The question is which share of Se replaced by S brings the Young's modulus of Ga2CuPSe2 (I-4m2) to 95.78 GPa within 0.60 GPa. It is answered by runs with HSE06 in the unnamed plane-wave code. Runs are possible only at 0, 25, 50, 75 and 100 %.

At 75 %, the first calculation gives 104.83 GPa.
This is too high. One run does not show which way to go, so a second run follows at 50 %. It gives 101.70 GPa.
A straight line through the last two runs reaches the target near 3 %. The nearest available setting is 0 %, which gives 95.44 GPa.
This is within the tolerance. The search ends.